This entry documents a search for the strain along [11-20] under uniaxial stress at which Hg2TeSe (P3m1) attains a uniaxial stress of 0.854 GPa (tolerance 0.090 GPa), using PBEsol in VASP 6.6.1. Results exist for the settings -2.4, -1.2, +1.2 and +2.4 % only. Intermediate settings were not computed.

The run at +1.2 %, the first of the series, gives 0.419 GPa. As more stretching needs more tensile stress, and the value obtained so far was too low, the search continued with +2.4 %. The result was 0.831 GPa. The result is close enough to 0.854 GPa, so no further runs are needed. The search took two runs.